Change in volume per atom across lithium-doped crystals that contain selenium: search for a target value

Among 10 lithium-doped crystals that contain selenium, we look for one whose change in volume per atom equals -2.328 %, within 0.090 %, calculating one candidate after another with PBEsol in the unnamed plane-wave code. The following table lists the distance to the site's neighbours for each candidate, taken from earlier calculations.

| candidate | crystal structure | defect | mean distance to neighbours (Å) |
|---|---|---|---|
| Zn4BeTe2Se3 | Imm2 | Li-doped, cell of 30 atoms | 2.562 |
| Zn3Ga2Se6 | R3 | Li-doped, cell of 33 atoms | 2.462 |
| Pb3Se2S | Immm | Li-doped, cell of 30 atoms | 2.943 |
| SnSe | rock salt | Li-doped, cell of 32 atoms | 2.904 |
| Ag2HgSiTe2Se2 | C2 | Li-doped, cell of 32 atoms | 2.656 |
| SnPb4Se5 | R-3m | Li-doped, cell of 30 atoms | 2.913 |
| Zn2CdSe3 | P6_3mc | Li-doped, cell of 36 atoms | 2.503 |
| Zn5HgTe5Se | P3m1 | Li-doped, cell of 36 atoms | 2.675 |
| Bi2SeO2 | I4/mmm | Li-doped, cell of 25 atoms | 2.050 |
| Pb8Te3Se5 | P2/m | Li-doped, cell of 32 atoms | 2.989 |

Earlier results for lithium-doped crystals that contain selenium show that those with a larger distance to the site's neighbours mostly have a smaller change in volume per atom. This guides the choice of the next candidate.

The first candidate is Li-doped Zn5HgTe5Se, with a change in volume per atom of -0.122 %. The result lies above the target. We move to a larger distance to the site's neighbours and take Li-doped Pb8Te3Se5 (2.989 Å), which yields -2.312 %. With -2.312 %, Li-doped Pb8Te3Se5 falls within the tolerance, and the search stops after two runs.